**Films with (110) faces: selection by ionisation energy**

Which of 9 films with (110) faces has an ionisation energy of 7.1 eV, within 0.1 eV? The ionisation energy is calculated with PBE in GPAW, one candidate at a time. Before these calculations, the structures were relaxed with PBEsol, which is not the method used here. From earlier calculations, the candidates have the following values of band gap.

```
candidate      crystal structure    film  band gap (eV)
Li2GeO3(110)              Cmc2_1   9.5 Å            3.6
LiAgTe(110)         half-Heusler  11.5 Å            1.2
Pb3TeSe2(110)             I4/mmm   9.3 Å            0.5
GaN(110)             zinc blende  11.1 Å            1.6
MgO(110)               rock salt  10.4 Å            2.1
SiTe2(110)                 I-42d  15.5 Å            1.0
CdTe(110)            zinc blende   6.9 Å            1.6
AlCuTe2(110)               I-42d   4.2 Å            1.8
LiF(110)               rock salt   9.9 Å            6.1
```

Earlier results for films with (110) faces show that those with a larger band gap mostly have a higher ionisation energy. This guides the choice of candidates.

The first candidate is GaN(110), whose ionisation energy comes out as 5.8 eV.

The value lies below the target. The next candidate has a larger band gap: Li2GeO3(110), at 3.6 eV, which gives 6.0 eV.

As the value is below the target, LiF(110) is tried next, having a larger band gap (6.1 eV). It yields 7.1 eV.

The crystal therefore meets the requirement, and the search stops after three runs.